The task is to find the pressure at which KHf2AsO6 (Amm2) has a minimum direct gap of 6.049 eV. A result within 0.006 eV counts. We use PBE0@PBE in GPAW. A note on structures. These were relaxed with r2SCAN before the calculations here. Keep in mind that we cannot pick any setting we like. Runs exist for 0, 3, 6 and 9 GPa and nothing else.

Our starting point is 0 GPa. There the value is 5.991 eV. We started at the extreme setting. The value was too low. So we can only move in one direction, and 3 GPa comes next. It gives 6.045 eV. This is within the tolerance, and the search ends. In total we made two runs.